For Ca3Zr3Sn2C2 (P-4m2) I look for the biaxial strain in the (100) plane at which the in-plane stress comes to −2.051 GPa, within 0.200 GPa, using PBE calculations in CP2K. Keep in mind that the only settings I am able to compute are -1, -0.5, +0.5 and +1 %.

My first calculation is at +0.5 %. It gives 0.913 GPa. Since the value is too high and more stretching needs more tensile stress, I shift to −0.5 %. The result there is −0.996 GPa. From a straight line through the two latest points I estimate about −1.05 %. So I run at −1 %, the nearest setting available, and find −2.039 GPa. The result lies within the tolerance of the target, so I am done after three runs.